## Finding the biaxial strain in the (0001) plane that gives Se (P3_221) a chosen density

We seek the biaxial strain in the (0001) plane at which Se (P3_221) has a density of 5.51 g/cm³, to within 0.02 g/cm³, and we use PBE+D3(BJ) in VASP to find it. Our calculations admit no settings other than -2, -1, 0, +1 and +2 %.

The search opens with a run at 0 %. It yields 5.37 g/cm³. The value so far is too low. Since stretching a crystal usually lowers its density, the next run moves to -2 %, which gives 5.52 g/cm³.

This meets the target 5.51 g/cm³ within the tolerance and ends the search after two runs. Interpolation places the setting for exactly 5.51 g/cm³ at about -1.87 %.